# Finding a target change in volume per atom among zinc-doped crystals

The aim was to find which of 10 zinc-doped crystals had a change in volume per atom of -2.525 %, within 0.090 %. The change in volume per atom was calculated for one candidate at a time with r2SCAN+D3(BJ) in VASP. The distance to the site's neighbours of each candidate was known from earlier calculations and is listed below.

```
candidate   crystal structure                      defect  mean distance to neighbours (Å)
Mg2Al2Se5               P-3m1  Zn-doped, cell of 36 atoms                            2.446
Ga2In2Te3S               P3m1  Zn-doped, cell of 32 atoms                            2.624
Ga2In2Se3S               P3m1  Zn-doped, cell of 32 atoms                            2.422
Ga5SbAs4                  R3m  Zn-doped, cell of 30 atoms                            2.441
GaIn3Se4                 P3m1  Zn-doped, cell of 32 atoms                            2.523
WS2                  P6_3/mmc  Zn-doped, cell of 24 atoms                            2.456
Al2TeSe                  P3m1  Zn-doped, cell of 32 atoms                            2.507
AlGaIn2Te4               P3m1  Zn-doped, cell of 32 atoms                            2.612
GaInSe2                  P3m1  Zn-doped, cell of 32 atoms                            2.502
SbI3                      R-3  Zn-doped, cell of 32 atoms                            2.855
```

Earlier results for zinc-doped crystals showed that those with a larger distance to the site's neighbours mostly had a smaller change in volume per atom. This guided the choice of candidates. The first calculation, for Zn-doped WS2, gave a change in volume per atom of 1.451 %. The value exceeded the target, so the search moved to a larger distance to the site's neighbours, taking Zn-doped SbI3 (2.855 Å). It gave -2.733 %. This was too low, so a crystal with a smaller distance to the site's neighbours came next: Zn-doped Ga2In2Te3S, with a distance to the site's neighbours of 2.624 Å. It gave -2.487 %. This crystal met the target of -2.525 % and was therefore the one sought.